We searched for the strain along [100] under uniaxial stress that brings the volume per atom of CuInS2 (P-4m2) to 21.108 Å³ within 0.020 Å³, using r2SCAN in the unnamed code. No setting other than -2, -1, 0, +1 and +2 % can be run.

The run at -2 % comes first and gives 21.063 Å³. So far the result is too low, and stretching a crystal usually gives it more volume. The search therefore moves to 0 %, with 21.216 Å³.

A straight line through the last two runs reaches the target near -1.4 %. The nearest available setting, -1 %, gives 21.142 Å³. Between the neighbouring settings -2 % and -1 % the result passes 21.108 Å³, but neither lies within tolerance. The best available is -1 %, giving 21.142 Å³. A linear estimate places the target at about -1.4 %.